Screening of crystals of space group Cm for a target formation energy

Calculations with PBE in CP2K 2026.2 are used to find, among 11 crystals of space group Cm, one with a formation energy of -0.82 eV/atom within 0.10 eV/atom. Each calculation treats a single candidate.

Earlier calculations provide the volume per atom for all candidates. These values are collected below.

```
candidate  volume per atom (Å³)
Al2InBN4                   10.6
TaNbAl2O8                  12.0
Ru3Te5Se                   24.1
CdSnTeSe                   29.7
La2LuAlO6                  15.0
In4SbAs3                   31.6
Al2GaAs3                   23.7
Ta4AsP3                    16.3
Ta3Te5Se                   25.9
Al4SbAs2P                  24.5
Si2GeSn                    25.0
```

Earlier results for crystals of space group Cm show that those with a larger volume per atom mostly have a higher formation energy. This guides the choice of the next candidate.

The first calculation, for CdSnTeSe, yields a formation energy of -0.36 eV/atom. Too high a result calls for a smaller volume per atom. The candidate Ta3Te5Se, at 25.9 Å³, gives -0.30 eV/atom. The rule of thumb fails for Ta3Te5Se, whose result moved away from the target. Factors other than the volume per atom evidently contribute, and further candidates are examined. Since the value is too high, the search moves to a smaller volume per atom and takes Al2GaAs3 (23.7 Å³), which yields -0.45 eV/atom. Joining the two most recent results by a straight line indicates a volume per atom of about 18.3 Å³. Among those left, Ta4AsP3 (16.3 Å³) lies nearest and gives -0.86 eV/atom. Since this crystal matches the target of -0.82 eV/atom, the search concludes with it.